A target density of states near the Fermi level and where to find it among crystals that contain iridium

Which of these 12 crystals that contain iridium has a density of states near the Fermi level of 0.47 states/eV per atom, within 0.04 states/eV per atom? The density of states near the Fermi level is calculated for one candidate at a time with vdW-DF-C09 in SIESTA. The crystal structures were relaxed beforehand with PBEsol.

Already known for all candidates is the mean atomic mass, listed below.

```
candidate,structure,mean atomic mass (u)
Al2CoIr,P4/mmm,76
Co3Ni2Ir,P-3m1,81
PtIrMo6,Pm-3,120
Ti2PtIrSi4,Pm,74
Ni2Cu2Ir,I4/mmm,87
Ti2CuIr,P4/mmm,88
NiAgIr6,P-6m2,165
V3Ir,Pm-3n,86
Ga3Co2Ir,P4/mmm,87
BaSrIrO4,I4mm,69
IrMo3,Pm-3n,120
ScIr2,cubic Laves,143
```

Among crystals that contain iridium, a higher mean atomic mass has mostly gone with a higher density of states near the Fermi level in earlier results. That guides the choice here.

1. Candidate one is NiAgIr6, which gives 1.92 states/eV per atom.
2. The result is too high. We move to Ti2PtIrSi4, whose mean atomic mass is lower at 74 u, and get 0.44 states/eV per atom.

This crystal meets the target, and we stop.